### Exercise: setting the mean nearest-neighbour distance of TiVSi2 (Pmmm) by changing the shear strain between [100] and [010]

Using r2SCAN in VASP 6.6.1, we search for the shear strain between [100] and [010] at which the mean nearest-neighbour distance of TiVSi2 (Pmmm) equals 2.5340 Å within 0.0020 Å. The available runs cover 0, +1.2, +2.4 and +3.6 %, and no other settings.

Starting at 0 %, we obtain 2.5484 Å. With +1.2 %, the next run gives 2.5331 Å. This is the only direction left, because the first run used the last setting at one end of the range and its value was too high.

The result is within the tolerance, and the search is finished after two runs. By interpolation, the setting for exactly 2.5340 Å is about +1.13 %.